The aim is to find the strain along [1-100] under uniaxial stress at which the Fermi velocity of NbN (NiAs type) reaches 4.599 ×10⁵ m/s, within 0.002 ×10⁵ m/s. Calculations with LDA in VASP 6.6.1 answer this. Only the settings -1.5, -0.75, 0, +0.75 and +1.5 % are accessible in the calculations.

Starting at 0 %, the calculation returns 4.629 ×10⁵ m/s. This value is too high. A single run does not show which way to go, so a second run is made at +0.75 %. It gives 4.659 ×10⁵ m/s. A linear estimate puts the target at roughly -0.75 %. The nearest setting, -0.75 %, gives 4.604 ×10⁵ m/s. The target has not yet been reached in this direction. Continuing to -1.5 % gives 4.598 ×10⁵ m/s. With this result, the target of 4.599 ×10⁵ m/s is met within the tolerance. The search is complete.